A search among crystals of space group P3m1 for a given Debye temperature

Among 13 crystals of space group P3m1, we look for a Debye temperature of 196 K, within 20 K, and run MACE-MPA-0 in MACE 0.3.16 on one candidate at a time.

The following table collects the volume per atom of the candidates, taken from earlier calculations.

| candidate | volume per atom (Å³) |
|---|---|
| SrMgCuP2 | 21.4 |
| Ga3SbP2 | 23.6 |
| HfTiMo2CN3 | 10.7 |
| Co11Pd3 | 12.0 |
| Co3Cu2Ru | 11.9 |
| Al2Ga3InN6 | 12.0 |
| HfVC | 13.5 |
| AlIn3P3N | 22.0 |
| MnNiPt | 13.8 |
| Co3Ir2Ru | 12.9 |
| In6Sb2P3N | 27.5 |
| ZnSiN2 | 10.9 |
| SrZn2SbAs | 25.5 |

Among crystals of space group P3m1, a larger volume per atom mostly goes with a lower Debye temperature, according to earlier results. The search uses this to pick the next candidate. AlIn3P3N comes first and gives 328 K. Too high. The next candidate, In6Sb2P3N, has a larger volume per atom (27.5 Å³) and yields 187 K. This crystal is the one the search looks for, so it ends here.